**Finding the pressure that gives Mg4ZnSnO6 (P2/m) the wanted minimum direct gap**

We looked for the pressure at which the minimum direct gap of Mg4ZnSnO6 (P2/m) comes to 1.218 eV, give or take 0.008 eV. All runs were done with PBEsol in FLEUR MaX-R8.1. The available runs cover 0, 2, 4 and 6 GPa, and nothing in between or beyond.

We start at 0 GPa, which gives 1.334 eV.

An extreme setting was tried first. The value there is too high. Only one direction is left open. Setting 4 GPa is run next. It yields 1.222 eV.

That is within the tolerance, so the search stops here.